At which biaxial strain in the (001) plane does the mean nearest-neighbour distance of Ti2SiC (Pmm2) come to 2.270 Å? We accept results within 0.001 Å. The calculations use PBEsol in GPAW. The runs are limited to 0, +0.8, +1.6 and +2.4 %.

At 0 %, the first run gives 2.263 Å.

The result was too low, so the setting had to change. From physics, stretching a crystal usually moves its atoms apart. This points to +0.8 %, which gave 2.267 Å.

A linear estimate from the last two runs gives about +1.40 %. The closest setting we have is +1.6 %. The run there gives 2.272 Å.

The search ends without a match. The target is 2.270 Å. The results for +0.8 % and +1.6 % lie on either side of it, but neither is close enough. The best is +1.6 %, which gave 2.272 Å. Linear interpolation puts the target at about +1.28 %.